Target: a formation energy of −2.5505 eV/atom, within 0.1000 eV/atom. Candidates: 11 crystals that contain hafnium. Method: r2SCAN in VASP 6.6.1, one candidate per run.

The mean nearest-neighbour distance of every candidate is known from earlier calculations:

| candidate | structure | mean nearest-neighbour distance (Å) |
|---|---|---|
| HfTaC2 | Pm | 2.256 |
| HfSiSn2O8 | Immm | 1.907 |
| HfPtP2Cl2 | P2/m | 2.374 |
| HfTi2MoSi4 | Pmm2 | 2.566 |
| Hf3SnPb2O9 | P4/mmm | 2.226 |
| LiLaHfTiO6 | F-43m | 2.118 |
| ZrHf4GeO12 | I222 | 1.881 |
| HfGeN2O | Cc | 1.824 |
| HfCo2NiSi4 | Pm | 2.335 |
| Zr3Hf2VN6 | C2 | 2.222 |
| HfReSi | P-62m | 2.573 |

In earlier results for crystals that contain hafnium, those with a larger mean nearest-neighbour distance mostly have a higher formation energy. The choice of candidate follows this trend.

Candidate one is HfPtP2Cl2, at −0.5784 eV/atom.

Since the result lies above the target, HfSiSn2O8 comes next, with a smaller mean nearest-neighbour distance of 1.907 Å. Its value is −2.5404 eV/atom.

The search ends here. This crystal meets the target of −2.5505 eV/atom.